At what biaxial strain in the (001) plane does the maximum zone-centre phonon frequency without LO shift of SiO2 (rutile) come to 1037 cm⁻¹, within 4 cm⁻¹? This is settled by calculations with DFTB+ using non-SCC DFTB. Calculations are available only at 0, +0.8, +1.6 and +2.4 %, so the answer has to be drawn from these settings.

A calculation at 0 % provides the starting value of 1064 cm⁻¹.

A value that is too high at the very end of the range leaves only the settings on one side to be tried, and the search accordingly moved to +1.6 %, where the result was 1016 cm⁻¹.

A straight line through the last two runs reaches the target at about +0.90 %, and the nearest available setting, +0.8 %, gives 1040 cm⁻¹.

This lies within the tolerance, and the search ended there.